We have 14 crystals that contain hafnium and want the one whose effective hole mass is 2.39 mₑ, give or take 0.08 mₑ. Each candidate is calculated separately with TASK in GPAW. Before these calculations, the structures had been relaxed with a different method, PBEsol. For each candidate, the band gap is known from earlier work. The table lists them.

| candidate | structure | band gap (eV) |
|---|---|---|
| ZrHfPb2O6 | P4mm | 3.58 |
| ZrHfSiGeO8 | Pm | 3.83 |
| Mg2HfSiAs4 | I-4 | 1.84 |
| MgHfZnSnO6 | R3 | 4.87 |
| MgHfAs2 | I-42d | 2.01 |
| HfTiPb2O6 | Fm-3m | 3.32 |
| HfGeO4 | Cmmm | 2.97 |
| HfGe5N8 | I-4 | 2.51 |
| HfSi2SnO8 | Pmmm | 3.53 |
| HfZn2SnO6 | R3 | 4.36 |
| ZrHfSn2O6 | R3m | 4.05 |
| HfPtSi | half-Heusler | 1.64 |
| ZrHf2TiSe8 | I-42m | 0.80 |
| HfSi2SnO8 | Immm | 4.32 |

A rule of thumb from earlier work on crystals that contain hafnium: where the band gap is larger, the effective hole mass is mostly larger. This guides the choice here. The first candidate is MgHfAs2, and its effective hole mass comes out at 1.54 mₑ. Too low. A larger band gap should help, so HfTiPb2O6 is next, with a band gap of 3.32 eV, and it gives 0.46 mₑ. The result for HfTiPb2O6 moved away from the target. The band gap is a guide here, not the whole story. To bring the value up, the next candidate needs a larger band gap. That is MgHfZnSnO6, with 4.87 eV, which gives 2.41 mₑ. So this crystal is the one, found after three runs.